# Locating the biaxial strain in the (001) plane at which BeSe (zinc blende) attains a prescribed volume per atom

For BeSe (zinc blende), the aim is to find the biaxial strain in the (001) plane at which the volume per atom comes to 16.86 Å³ within 0.02 Å³. Calculations with GFN1-xTB, carried out in tblite, settle the matter. Runs are possible at no settings other than -2.25, -1.5, -0.75 and 0 %, so the question can be answered only to within the spacing of this set.

The search opens with a run at 0 %, which gives 17.01 Å³.

It is known that stretching a crystal usually gives it more volume. With the current value too high, this fixes the side on which the search must continue, and the run with −0.75 % returned 16.85 Å³. The value is within the tolerance, so the search stops at this point.